The aim is to find the biaxial strain in the (10-10) plane that brings the volume per atom of Co3Sn2S2 (R-3m) to 16.520 Å³, within 0.050 Å³. Each run is a MACE-MPA-0 calculation in MACE. For reference, the available settings are 0, +1.5, +3 and +4.5 %, and no others.

At 0 %, the first calculation yields 15.546 Å³.
The current value is too low. From physics, stretching a crystal usually gives it more volume, so the search steps to +3 %. This gives 16.181 Å³.
From the last two runs, a linear estimate gives roughly +4.6 %. The next run is at +4.5 %, the nearest available setting, with a result of 16.516 Å³.
The value is now close enough to 16.520 Å³, and the search ends after three runs.